Selecting a crystal by its maximum gap near the Fermi level from among barium-doped crystals that contain oxygen

Which of 11 barium-doped crystals that contain oxygen has a maximum gap near the Fermi level of 1.71 eV, within 0.10 eV? The maximum gap near the Fermi level is calculated for one candidate at a time, with PBEsol in the unnamed plane-wave code.

Values of the distance to the site's neighbours from earlier calculations are available for all candidates and are listed below.

| candidate | crystal structure | defect | mean distance to neighbours (Å) |
|---|---|---|---|
| KLiTaNbO6 | R3 | Ba-doped, cell of 40 atoms | 2.80 |
| SrMoO4 | I4_1/a | Ba-doped, cell of 48 atoms | 2.67 |
| YTaO4 | C2/c | Ba-doped, cell of 24 atoms | 2.57 |
| Sr2GeO4 | Ama2 | Ba-doped, cell of 28 atoms | 2.51 |
| Sr2ScBiO6 | R-3 | Ba-doped, cell of 40 atoms | 2.61 |
| Y2O3 | P-3m1 | Ba-doped, cell of 45 atoms | 2.60 |
| HfSiO4 | I4_1/amd | Ba-doped, cell of 48 atoms | 2.47 |
| KPd2O3 | R-3m | Ba-doped, cell of 48 atoms | 2.66 |
| LaN3O6 | R3m | Ba-doped, cell of 50 atoms | 2.79 |
| KNbO3 | Amm2 | Ba-doped, cell of 30 atoms | 2.81 |
| La2O3 | Ia-3 | Ba-doped, cell of 40 atoms | 2.63 |

Since earlier results for barium-doped crystals that contain oxygen show that a larger distance to the site's neighbours mostly comes with a smaller maximum gap near the Fermi level, the candidates are chosen with this in mind. The search opens with Ba-doped La2O3. Its maximum gap near the Fermi level is 3.45 eV. The value is above the target, which points to a larger distance to the site's neighbours. Accordingly, Ba-doped LaN3O6 (distance to the site's neighbours 2.79 Å) is calculated and gives 2.14 eV. The result exceeds the target. The next candidate therefore has a larger distance to the site's neighbours: Ba-doped KNbO3 (2.81 Å), which gives 1.70 eV. With this value the target of 1.71 eV is met within the tolerance, and this crystal is taken as the one sought.